Searching crystals that contain lanthanum for a target formation energy

Among 14 crystals that contain lanthanum, the crystal with a formation energy of -3.3845 eV/atom, within 0.1000 eV/atom, was searched for by calculating candidates individually with PBEsol in GPAW.

For reference, the previously calculated volume per atom of each candidate is given in the table.

```json
[
  {"candidate": "LaYAl2O6 (Imm2)", "volume per atom (Å³)": 10.5},
  {"candidate": "NaLaZr2O6 (P4/mmm)", "volume per atom (Å³)": 13.7},
  {"candidate": "LaGaTe2H2 (Pmm2)", "volume per atom (Å³)": 20.3},
  {"candidate": "LaCu2 (P6/mmm)", "volume per atom (Å³)": 19.9},
  {"candidate": "NaLaMg4Sb4 (P2/m)", "volume per atom (Å³)": 28.4},
  {"candidate": "LaMg2Ge2 (P-3m1)", "volume per atom (Å³)": 24.5},
  {"candidate": "LaAgSO (P4/nmm)", "volume per atom (Å³)": 18.0},
  {"candidate": "KLaHfBiO6 (F-43m)", "volume per atom (Å³)": 14.9},
  {"candidate": "La2ScTl9 (P-3m1)", "volume per atom (Å³)": 26.2},
  {"candidate": "LaLuPCl (R3m)", "volume per atom (Å³)": 23.0},
  {"candidate": "Li3LaBi2 (P-3m1)", "volume per atom (Å³)": 23.8},
  {"candidate": "LaAgW2O8 (C2/m)", "volume per atom (Å³)": 13.6},
  {"candidate": "LaAg2 (cubic Laves)", "volume per atom (Å³)": 22.1},
  {"candidate": "La2In8Co (P4/mmm)", "volume per atom (Å³)": 23.8}
]
```

Earlier data for crystals that contain lanthanum suggest that the volume per atom and the formation energy vary together: where the volume per atom is larger, the formation energy is mostly higher as well. The choice of candidates followed this pattern.

We began with Li3LaBi2, for which the formation energy was calculated to be -0.7690 eV/atom. With the result above the target, the search moved to LaYAl2O6, whose volume per atom is smaller at 10.5 Å³, and obtained -3.3727 eV/atom. This crystal thus satisfies the target of -3.3845 eV/atom and concludes the search.